## Finding the biaxial strain in the (100) plane that gives Mn2FeNi (P4/mmm) a chosen maximum atomic spin moment

For Mn2FeNi (P4/mmm), the maximum atomic spin moment should reach 2.715 μB, within 0.004 μB. The task is to find the biaxial strain in the (100) plane at which this happens. Each run is a PBE calculation in FLEUR. These calculations start from structures that had already been relaxed with PBEsol. We were limited to runs at -2.25, -1.5, -0.75 and 0 %.

The first run, at 0 %, gives 2.760 μB. A value above the target at the end of the range leaves only one direction open. The run with −1.5 % comes next and gives 2.713 μB. This result is within the tolerance of the target. The search ends here. Between the runs, an interpolation puts exactly 2.715 μB at about −1.436 %.